The question is which share of B replaced by C gives Cr2B (I4/mcm) a density of 6.98 g/cm³, within 0.02 g/cm³. Runs at several settings with r2SCAN-L in VASP 6.6.1 answer it. For reference, the available settings are 0, 25, 50, 75 and 100 %, and no others.

Starting at 100 %, the calculation gives 7.19 g/cm³. A value above the target at the outermost setting leaves settings on one side only. The next, 75 %, yields 7.13 g/cm³. Since the change was in the right direction but too small, we continue to 50 %, which yields 7.07 g/cm³. That was a step in the right direction, though too short. At 25 %, further along, the result is 6.98 g/cm³. The result meets the target within the tolerance, which ends the search after four runs.